### Thickness of a film with (100) faces and the surface energy of InAlN2 (Pmn2_1)

The thickness of a film with (100) faces is varied until the calculated surface energy of InAlN2 (Pmn2_1) comes within 0.009 J/m² of 1.774 J/m². All runs use PBEsol in Quantum ESPRESSO. Results may be obtained at 4.9, 6.6, 8.2 and 9.9 Å, but not at intermediate or other settings.

Starting at 8.2 Å, the calculation gives 1.625 J/m². The value lies below the target. To establish the direction, a second run is made at 4.9 Å, with the result 1.776 J/m². This result lies within the tolerance, and the search ended.